## C (diamond) and its minimum direct gap: a scan of pressure

Runs with G0W0@PBE in ABINIT are used to determine the pressure at which C (diamond) has a minimum direct gap of 7.500 eV, within 0.004 eV. Before these calculations, the structures had been relaxed using PBEsol. Calculations are available only at 0, 3, 6, 9 and 12 GPa.

At 0 GPa, the first calculation gives 7.438 eV. With the first result too low at an end of the range, only one side of the settings was left to try. Setting 6 GPa came next and yielded 7.481 eV.

A straight line through the last two runs reaches the target at about 8.7 GPa. The nearest available setting is 9 GPa, which gives 7.503 eV. This meets the target within the tolerance, so the search is complete after three runs.

For reference, the runs are summarised here in the sequence in which they were made.

```
pressure (GPa)  minimum direct gap (eV)
0                                 7.438
6                                 7.481
9                                 7.503
```